For CuSe (Cmcm), a density of 6.38 g/cm³ is wanted, with a tolerance of 0.01 g/cm³. The biaxial strain in the (001) plane is changed from run to run, and the density is calculated each time with PET-OMAD-S in UPET. For this question, the settings at which runs can be carried out are -1.6, -0.8, 0, +0.8 and +1.6 %, and no others.

A value of 6.23 g/cm³ is found in the first run, which is made at 0 %.

The result obtained so far is too low. This can be corrected by using the fact that stretching a crystal usually lowers its density. On that basis −1.6 % is chosen, giving 6.38 g/cm³.

The difference from the target, 6.38 g/cm³, is now within the tolerance, so the search can be ended.